The question here is at which biaxial strain in the (110) plane the minimum direct gap of GaN (zinc blende) reaches 1.86 eV, within 0.01 eV. We'll answer it with LDA calculations in FLEUR MaX-R8.1. All structures had already been relaxed with PBEsol before these calculations. We can only run it at -2.4, -1.2, 0, +1.2 and +2.4 %, so those are the settings to pick from.

We start at 0 % and get 1.78 eV. The value is below the target, but one run doesn't tell us which way to move. At −2.4 % we get 1.86 eV. So we're within the tolerance, and that ends the search.